**A wanted maximum zone-centre phonon frequency without LO shift among crystals that contain arsenic: work so far**

This search covers 13 crystals that contain arsenic. The target is a maximum zone-centre phonon frequency without LO shift of 341.9 cm⁻¹, with a tolerance of 3.0 cm⁻¹, and I calculate the candidates singly with GFN1-xTB in tblite 0.8.0. I start from earlier calculations, which give the bulk modulus for every candidate:

| candidate | structure | bulk modulus (GPa) |
|---|---|---|
| In7As3P4 | Cm | 60.9 |
| Al2Ga6As7P | P3m1 | 55.4 |
| Al5InAs4P2 | Pmm2 | 68.0 |
| Al2Ga2SbAs3 | Cm | 60.3 |
| Al3Ga4As7 | P1 | 60.9 |
| Al2GaAs3 | Imm2 | 62.9 |
| Al4AsP3 | I-42m | 69.5 |
| Al4GaAs5 | Cm | 64.5 |
| AlGa6As5N2 | Cm | 62.9 |
| Al3Ga2As2P3 | R3m | 65.9 |
| Al4Ga2As5P | Cm | 64.6 |
| AlGa6Sb2As5 | Cm | 56.7 |
| In6AsP5 | P3m1 | 65.2 |

Earlier results for crystals that contain arsenic show that those with a higher bulk modulus mostly have a higher maximum zone-centre phonon frequency without LO shift, and I used this to guide my choice.

Starting with Al2Ga2SbAs3, I get 325.9 cm⁻¹ for the maximum zone-centre phonon frequency without LO shift. The value is below the target. I therefore chose In7As3P4, with its higher bulk modulus of 60.9 GPa, and got 342.6 cm⁻¹. I therefore ended the search here, since this is the crystal I set out to find.